The density of states near the Fermi level of crystals that contain niobium: looking for a target value

Out of 11 crystals that contain niobium, I looked for one with a density of states near the Fermi level of 0.933 states/eV per atom, within 0.040 states/eV per atom. Each candidate was calculated in turn using PBE in CP2K.

The following table shows the mean nearest-neighbour distance of each candidate, which was obtained in earlier calculations.

```json
[
  {"candidate": "NbRuMo2", "structure": "Heusler", "mean nearest-neighbour distance (Å)": 2.7386},
  {"candidate": "NbMoSiC", "structure": "Pmm2", "mean nearest-neighbour distance (Å)": 2.3192},
  {"candidate": "ZrNbSi2", "structure": "Pmmm", "mean nearest-neighbour distance (Å)": 2.6720},
  {"candidate": "Ti2NbCN2", "structure": "I4mm", "mean nearest-neighbour distance (Å)": 2.1156},
  {"candidate": "Nb2Cr2CN", "structure": "P4mm", "mean nearest-neighbour distance (Å)": 2.0621},
  {"candidate": "NbSF2", "structure": "P4/mmm", "mean nearest-neighbour distance (Å)": 2.1357},
  {"candidate": "NbRu", "structure": "CsCl type", "mean nearest-neighbour distance (Å)": 2.7472},
  {"candidate": "TaNbN2", "structure": "C2/m", "mean nearest-neighbour distance (Å)": 2.2008},
  {"candidate": "NbMo2", "structure": "Fmmm", "mean nearest-neighbour distance (Å)": 2.7273},
  {"candidate": "ZrNb3WC5", "structure": "R3m", "mean nearest-neighbour distance (Å)": 2.2279},
  {"candidate": "NbGaNi2", "structure": "P4/mmm", "mean nearest-neighbour distance (Å)": 2.5589}
]
```

Earlier results for crystals that contain niobium show that those with a larger mean nearest-neighbour distance mostly have a higher density of states near the Fermi level, and this was used to guide the choice of candidates.

The first candidate is NbMo2, and its density of states near the Fermi level comes out as 0.543 states/eV per atom.

The value is below the target, so the next candidate has a larger mean nearest-neighbour distance. This is NbRu (2.7472 Å), which gives 1.601 states/eV per atom.

The value is above the target, so the next candidate has a smaller mean nearest-neighbour distance. This is NbRuMo2 (2.7386 Å), which gives 1.229 states/eV per atom.

The closest result obtained was 1.229 states/eV per atom, for NbRuMo2. According to the trend in the results and the guiding rule, a mean nearest-neighbour distance between 2.7273 Å and 2.7386 Å would be needed, but no candidate left to try had a value in that range, and so the search was brought to an end at this point.